### Which of the crystals of space group P4/mmm that contain oxygen has the wanted maximum atomic spin moment

Goal: a maximum atomic spin moment of 2.7 μB, to within 0.1 μB. The candidates are 9 crystals of space group P4/mmm that contain oxygen. WC calculations in SIESTA are run for one at a time. The volume per atom of every candidate is known from earlier calculations. Here they are.

| candidate | volume per atom (Å³) |
|---|---|
| Ba2CoNiO5 | 13.07 |
| TiCrPb2O6 | 11.73 |
| Sr2TaFeO6 | 12.35 |
| Sr2CoNiO5 | 11.90 |
| Sr2MnCoO5 | 12.08 |
| TiMnPb2O6 | 11.72 |
| SrFeO2 | 12.98 |
| CaCoO2 | 11.28 |
| Ba2MnCoO5 | 13.25 |

Among crystals of space group P4/mmm that contain oxygen, a larger volume per atom mostly goes with a larger maximum atomic spin moment. Earlier results show this. We use it to pick the next candidate. We start with Sr2TaFeO6. The result is 3.3 μB. The value is above the target. Next is TiMnPb2O6, with a smaller volume per atom of 11.72 Å³. It gives 2.7 μB. That is close enough to 2.7 μB. The search ends after two runs.